Finding the biaxial strain in the (110) plane that gives SiC (zinc blende) a specified minimum direct gap

The task is to find the biaxial strain in the (110) plane at which the minimum direct gap of SiC (zinc blende) reaches 4.17 eV, within 0.01 eV. This is answered by calculations with PBEsol in Quantum ESPRESSO. Runs are possible at -2.25, -1.5, -0.75 and 0 %, and at no intermediate or other setting.

The initial calculation at 0 % yields 4.46 eV. The first run, at the extreme setting, gave a value that was too high, which leaves only one direction open. The run at -0.75 % comes next and yields 4.38 eV. A linear estimate from the last two results places the target at about -2.72 %. The closest setting available, -2.25 %, gives 4.17 eV. The target is thus met within the tolerance, and the search concludes after three runs.

The runs described above are listed in the table below, in the order in which they were carried out.

```
strain (%)  minimum direct gap (eV)
0                              4.46
-0.75                          4.38
-2.25                          4.17
```